Which of 15 crystals of space group P31m has a longitudinal speed of sound of 3.8 km/s, within 0.1 km/s? We calculate the longitudinal speed of sound with Stillinger-Weber in LAMMPS, one candidate after another. For all candidates, the mean atomic mass is known in advance, as the following table shows.

| candidate | mean atomic mass (u) |
|---|---|
| Hg6Te3SeS2 | 144.12 |
| ZnCd5SeS5 | 72.23 |
| Zn3Cd2HgTe3Se3 | 103.44 |
| Zn3CdHg2Te3Se3 | 110.79 |
| Zn6TeS5 | 56.68 |
| ZnHg8Te6S3 | 140.66 |
| Cd3Hg3Te2SeS3 | 114.11 |
| Cd6Se5S | 91.78 |
| Cd5HgTe6 | 127.35 |
| Cd5HgSeS5 | 83.49 |
| Cd6SeS5 | 76.14 |
| Cd6Te3Se2S | 103.94 |
| Hg6TeS5 | 124.29 |
| Zn6Cd6Te2SeS9 | 70.39 |
| Cd12Te2SeS9 | 82.15 |

Earlier results establish a rule that holds for crystals of space group P31m: as the mean atomic mass rises, the longitudinal speed of sound mostly falls. This rule steers the search.

We calculate Cd5HgTe6 first and obtain 3.3 km/s.

The value falls short of the target, so we move to Cd3Hg3Te2SeS3, whose mean atomic mass of 114.11 u is lower. It gives 3.5 km/s.

A straight line through the last two results crosses the target at a mean atomic mass near 94.25 u. We therefore calculate Cd6Se5S, whose mean atomic mass of 91.78 u is closest, and get 4.2 km/s.

A linear estimate from the last two results places the target near a mean atomic mass of 104.54 u. The nearest remaining candidate is Cd6Te3Se2S (103.94 u), which yields 3.8 km/s.

This crystal meets the target of 3.8 km/s, and the search stops.